For Sr2NiWO6 (I4/m), the strain along [001] under uniaxial stress is varied until the mean nearest-neighbour distance comes to 2.0973 Å within 0.0003 Å. Method: CHGNet 0.3.0, program: the chgnet package. The available settings are limited to -2, -1, 0, +1 and +2 %.

The search begins at 0 %, which gives 2.0964 Å. Because stretching a crystal usually moves its atoms apart, and the value obtained so far is too low, the search was moved to +1 %. This run gave 2.0972 Å. This is within the tolerance, and the search ends.